Candidates among crystals that contain silicon for a specified maximum zone-centre phonon frequency without LO shift

Which of 12 crystals that contain silicon has a maximum zone-centre phonon frequency without LO shift of 456.3 cm⁻¹, within 30.0 cm⁻¹? I calculate the maximum zone-centre phonon frequency without LO shift one candidate at a time with PET-OMat-S in UPET 0.3.1. Known mean nearest-neighbour distances from earlier calculations, one per candidate:

```
candidate    structure  mean nearest-neighbour distance (Å)
Si3Ge3SnC         Amm2                               2.2435
ZrPt2Si3        Pmc2_1                               2.4814
ZrTi3Si2Ge2         Pm                               2.5596
Si3Sn5C4            Pm                               2.0463
Si7Ge2Pb           R3m                               2.4123
K2BaSi4           Ima2                               2.8072
Si3Pb5C2            Cm                               2.3621
Co2RuSi6          Immm                               2.3531
Ru3WSi2         P4/mmm                               2.5426
Ni3Pt3Si2         Pmmm                               2.5883
CdW6SiSe6          P-6                               2.6946
WSiN2             P3m1                               1.8233
```

Earlier results for crystals that contain silicon show that those with a larger mean nearest-neighbour distance mostly have a lower maximum zone-centre phonon frequency without LO shift. I use this to guide the choice. My first run is for CdW6SiSe6. The maximum zone-centre phonon frequency without LO shift is 236.1 cm⁻¹. That is too low, so I turn to a crystal with a smaller mean nearest-neighbour distance: Ru3WSi2, at 2.5426 Å. It gives 409.6 cm⁻¹. From a straight line through the two latest results, the target lies near a mean nearest-neighbour distance of 2.5017 Å. ZrPt2Si3, with 2.4814 Å, is closest and gives 385.3 cm⁻¹. ZrPt2Si3 moved the result further from the target, so the mean nearest-neighbour distance alone is not a reliable guide. Since the value falls short, I move to a smaller mean nearest-neighbour distance and choose Si7Ge2Pb (2.4123 Å). The result is 456.8 cm⁻¹. It matches the target of 456.3 cm⁻¹, and I stop after four runs.